We seek, among 14 crystals of space group I-4m2, a crystal whose maximum zone-centre phonon frequency without LO shift is 198 cm⁻¹, to within 10 cm⁻¹. Candidates are calculated one after another with PBE in VASP 6.6.1.

The following table gives the volume per atom of the candidates. The values come from earlier calculations.

| candidate | volume per atom (Å³) |
|---|---|
| Al3BiSb2 | 31.2 |
| AlGa2BiAs2 | 26.6 |
| TiSnS4 | 24.5 |
| LaTaSi2O8 | 12.1 |
| Cd2HgSe2S | 28.9 |
| In3Sb2P | 32.9 |
| Mg3Te2S | 30.1 |
| In3SbAs2 | 31.9 |
| AlIn2SbP2 | 27.2 |
| ZrPtRuSi2 | 15.8 |
| Cd5Te2S3 | 29.8 |
| Sc2GeS4 | 20.8 |
| Zn5TeSe2S2 | 23.3 |
| Ga3Sb2P | 26.7 |

Among crystals of space group I-4m2, a larger volume per atom has in earlier results mostly gone together with a lower maximum zone-centre phonon frequency without LO shift. The search draws on this tendency.

A first calculation for AlIn2SbP2 gives a maximum zone-centre phonon frequency without LO shift of 363 cm⁻¹. The next candidate, In3SbAs2, has a larger volume per atom of 31.9 Å³, since the last result was too high. It gives 193 cm⁻¹. This meets the target of 198 cm⁻¹ within the tolerance. The crystal sought has been found after two runs.